### A target density among crystals that contain silicon

The task is to find, among 13 crystals that contain silicon, a crystal with a density of 9.21 g/cm³, to within 0.30 g/cm³. Each candidate is calculated separately with AM05 in SIESTA.

Below, the candidates are listed with their known mean atomic mass.

| candidate | structure | mean atomic mass (u) |
|---|---|---|
| BaAlSi | P-6m2 | 64 |
| SiGe | I-4m2 | 50 |
| MgSiN2 | Pna2_1 | 20 |
| MgSiO3 | C2/m | 20 |
| SiGe | R3m | 50 |
| Pt2Si | P-62m | 139 |
| HfPtSi2 | Pmn2_1 | 107 |
| Co2Ni2Si3Ge | Pm | 49 |
| Nb3WSi2 | C2 | 86 |
| Si3PbC4 | P3m1 | 42 |
| TiSi2 | Fddd | 35 |
| TiSi | Pnma | 38 |
| SiO2 | P3_221 | 20 |

For crystals that contain silicon, earlier results link a higher mean atomic mass to a higher density in most cases. The choice of candidates follows this rule. The first candidate is TiSi2. Its density comes out as 4.20 g/cm³. Since the value is below the target, the next choice is Nb3WSi2, whose mean atomic mass is higher at 86 u. The result is 9.24 g/cm³. With this result the target of 9.21 g/cm³ is met, and the search among the crystals is complete.